The volume per atom of SrCaTi2O6 (P4/mmm) as a function of the pressure

This search aims to find the pressure at which SrCaTi2O6 (P4/mmm) attains a volume per atom of 11.74 Å³, to within 0.02 Å³, using rigid-ion Morse calculations in LAMMPS. Runs were possible at 0, 1.5, 3 and 6 GPa and at no other settings, which limits the question to these points.

At 1.5 GPa, the initial run gives 11.63 Å³.

The value so far was too low. Because pressure lowers the volume per atom, the next run used 0 GPa, which gave 11.73 Å³.

The value is therefore acceptable, and the search concludes after two runs in total.